The question to be answered is which of 14 crystals that contain niobium has a formation energy of -0.95 eV/atom, within 0.10 eV/atom. The formation energy is calculated for one candidate at a time with PBEsol in the unnamed plane-wave code.

For each candidate, the mean nearest-neighbour distance has been calculated previously. These values are collected in the table.

| candidate | mean nearest-neighbour distance (Å) |
|---|---|
| NbMo2CN2 (P3m1) | 2.1675 |
| TaNb (P4/mmm) | 2.8359 |
| LaNbO4 (P2_1) | 1.9999 |
| NbSn2SbO6 (Pmm2) | 2.0294 |
| KLiNb2O6 (R3m) | 1.9801 |
| TaNb2 (I4/mmm) | 2.8281 |
| NbAlO4 (C2/m) | 1.8608 |
| TaNbO5 (Pmn2_1) | 1.8787 |
| NbVN (P3m1) | 2.0446 |
| ZrNb2CN2 (P3m1) | 2.2143 |
| ZrNb5N6 (P-6m2) | 2.1948 |
| Nb4SeS3 (P-6m2) | 2.5126 |
| NbW2CN2 (Amm2) | 2.1742 |
| Ti2TaNbW4 (P2/m) | 2.7306 |

The selection is guided by earlier results for crystals that contain niobium, in which a larger mean nearest-neighbour distance mostly accompanies a higher formation energy.

1. A first calculation is made for ZrNb2CN2, giving -1.19 eV/atom.
2. The value lies below the target. A candidate with a larger mean nearest-neighbour distance is therefore needed, and Nb4SeS3, with 2.5126 Å, is calculated, giving -1.00 eV/atom.

Since the target of -0.95 eV/atom is met within the tolerance, this crystal is taken as the answer.